Which of the crystals that contain ruthenium has the wanted formation energy

We look for a crystal among 11 crystals that contain ruthenium with a formation energy of -1.02 eV/atom, to within 0.05 eV/atom. Each candidate is calculated separately, using RPA@r2SCAN in VASP 6.6.1. We did not relax the structures with the same method: that step was done with r2SCAN. The table below lists the mean atomic mass of each candidate, which is already known.

```
candidate             mean atomic mass (u)
RuSiO4 (Cmmm)                         32.2
RuGeO4 (Cmmm)                         39.6
Nb2Ru (I4/mmm)                        95.6
TaCo2Ru (P4/mmm)                     100.0
RuMoGe (P-6m2)                        89.9
Ta2Ru (I4/mmm)                       154.3
Al2Ru (antifluorite)                  51.7
NbRu4Mo (C2/m)                        98.9
Al6PtRu5 (C2/m)                       71.9
RuO2 (rutile)                         44.4
Al4Co2CuRu (I4/mmm)                   48.8
```

Earlier results for crystals that contain ruthenium show that those with a higher mean atomic mass mostly have a higher formation energy. This guides which candidate to try next.

1. The search begins with Al4Co2CuRu, whose formation energy is -0.49 eV/atom.
2. That is too high, so the next candidate has a lower mean atomic mass: RuSiO4, with 32.2 u. It gives -1.85 eV/atom.
3. A straight line through the last two results puts the target at a mean atomic mass of about 42.3 u. Of the candidates left, RuO2 comes nearest (44.4 u), and it gives -1.04 eV/atom.

This is the crystal the search was looking for.